## Locating the biaxial strain in the (001) plane at which Ba2YInSe5 (Cmc2_1) attains a given volume per atom

For Ba2YInSe5 (Cmc2_1), the question is which biaxial strain in the (001) plane brings the volume per atom to 29.185 Å³, within 0.030 Å³. This is answered by calculations with PBEsol in VASP 6.6.1. Runs are limited to -1, -0.5, 0, +0.5 and +1 %, and no intermediate settings are available.

The first run, at 0 %, gives 28.874 Å³.

So far the value is too low. It is known that stretching a crystal usually gives it more volume. The search therefore moves to +1 %, which gives 29.166 Å³. This lies within the tolerance, and the search is complete after two runs in total.